Which biaxial strain in the (0001) plane puts the density of YGaN2 (P3m1) at 5.394 g/cm³, allowing 0.008 g/cm³ either way? Runs with PBEsol in Quantum ESPRESSO 7.5 provide the answer. Runs were possible at a fixed set of values, namely -3, -2, -1 and 0 %.

A first run at 0 % returns 5.302 g/cm³. The result is too low. Basic physics says that stretching a crystal usually lowers its density. This makes -1 % the sensible next setting. It returns 5.348 g/cm³. Following a straight line through the last two points leads to about -2.0 %. The nearest setting on offer is -2 %, and it yields 5.400 g/cm³. That is within the tolerance, so the search ends here.